This search concerns SiGe (P-6m2). We want its band gap to come to 0.726 eV, within 0.008 eV, by choosing the biaxial strain in the (10-10) plane. Each setting is calculated with G0W0@PBE in VASP. The crystal structures were relaxed beforehand with PBE. Settings in between cannot be run. The allowed settings are -1.5, -1, -0.5 and 0 %.

The first run is at −1.5 %. It gives 0.644 eV.

The first run was made at an extreme setting. Its result was too low. That leaves only the settings on one side. The next choice is −1 %, which gives 0.730 eV.

This result matches 0.726 eV within the tolerance. So the search is complete.